The question is what biaxial strain in the (0001) plane brings the in-plane stress of Na3P (P6_3/mmc) to -1.6 GPa, give or take 0.1 GPa. It is settled by PBEsol calculations in GPAW 26.7.0. Runs are possible only at -2, -1, +1 and +2 %.

First run at +2 %: the result is 1.3 GPa.

So far the result is too high. It is known that more stretching needs more tensile stress. The search therefore moves to +1 %, which gives 0.7 GPa.

Drawing a straight line through the last two results puts the target near -2.8 %. At -2 %, the nearest available, the value is -1.6 GPa.

This is close enough, and the search ends.

All runs described above, in the order they were made:

\begin{tabular}{lr}
\hline
strain (\%) & in-plane stress (GPa) \\
\hline
2 & 1.3 \\
1 & 0.7 \\
-2 & -1.6 \\
\hline
\end{tabular}